### Finding the thickness of a film with (11-20) faces that gives LiGaSe2 (R3m) a chosen ionisation energy

For LiGaSe2 (R3m), the ionisation energy depends on the thickness of a film with (11-20) faces. We look for the setting that gives 5.74 eV, within 0.04 eV, using PBE in CP2K. Not every setting can be computed. The runs are limited to 4.1, 8.1, 12.2 and 16.2 Å.

Our first run is at 16.2 Å. It yields 5.46 eV.

The opening run, at one extreme of the settings, fell short of the target. Because of this, only settings on one side are left. We try 12.2 Å next and obtain 5.53 eV.

Still short of the target, we push on in the same direction. At 8.1 Å the value is 5.73 eV.

That value is near enough to the target, so we stop after three runs.